### Adjustment of the in-plane stress of SiO2 (rutile) by biaxial strain in the (001) plane

This entry records the search for the biaxial strain in the (001) plane at which the in-plane stress of SiO2 (rutile) reaches 6.54 GPa, within 0.80 GPa. Each run is a rev-vdW-DF2 calculation performed in VASP 6.6.1. Calculations are available only at the following settings: -2, -1, +1 and +2 %.

At +1 %, the initial calculation yields 4.86 GPa. So far the result is too low. It is known that more stretching needs more tensile stress. The search therefore moves to +2 %, which yields 9.02 GPa. Between the neighbouring settings +1 % and +2 % the result passes the target of 6.54 GPa, but neither setting comes within the tolerance. The setting +1 % gives the closest value, 4.86 GPa. Interpolating linearly, the target would be reached at roughly +1.4 %.